### Which biaxial strain in the (0001) plane gives Ta2Zn4O9 (P-3c1) the wanted mean nearest-neighbour distance

This search sought the biaxial strain in the (0001) plane giving Ta2Zn4O9 (P-3c1) a mean nearest-neighbour distance of 1.9428 Å, within 0.0005 Å. All runs used PET-MAD-S 1.6 with UPET. Runs were possible only at -1.5, -1, -0.5 and 0 %.

A first calculation at 0 % returned 1.9460 Å.
The last value came out too high. As stretching a crystal usually moves its atoms apart, the appropriate side was clear, and -1 % produced 1.9394 Å.
From a straight line through the last two points, the target lay at about -0.48 %. A run at the nearest available setting, -0.5 %, returned 1.9426 Å.
The result fell inside the tolerance, so no further runs were made. The search took three runs.